The density of LiGaCo2O4 (C2/m) depends on the biaxial strain in the (001) plane. The aim is a value of 5.38 g/cm³, within 0.01 g/cm³. The runs use r2SCAN in the unnamed code. Calculations are available only at 0, +1, +2 and +3 %.

At 0 %, the first run gives 5.51 g/cm³. A result that is too high calls for a change of setting. The change is chosen because stretching a crystal usually lowers its density. +1 % is taken next. It yields 5.45 g/cm³. A straight line through the last two runs reaches the target at about +2.2 %. The nearest available setting is +2 %. It gives 5.42 g/cm³. A linear estimate from the last two runs puts the target near +3.3 %. The closest setting that can be used is +3 %. The run there gives 5.39 g/cm³. This meets the target. At +3 % the value is 5.39 g/cm³. The search took four runs.